## Adjusting the thickness of a film with (110) faces to reach a wanted surface energy in TiRh2W (P4/mmm)

Problem: at which thickness of a film with (110) faces does the surface energy of TiRh2W (P4/mmm) reach 2.558 J/m², within 0.010 J/m²? We answer this with calculations using PBE in CP2K. The calculations are limited to the settings 3.9, 5.9, 7.9 and 9.8 Å.

Start with a run at 3.9 Å. This gives 2.300 J/m².

A first result below the target at the outermost setting leaves only one direction open. The search therefore turns to 7.9 Å and finds 2.530 J/m².

The direction is correct. The step was too small, so we try 9.8 Å. This gives 2.558 J/m².

The value matches the target within the tolerance. The search is complete after three runs.

The table below lists all runs described above. They appear in the order in which they were made.

| thickness (Å) | surface energy (J/m²) |
|---|---|
| 3.9 | 2.300 |
| 7.9 | 2.530 |
| 9.8 | 2.558 |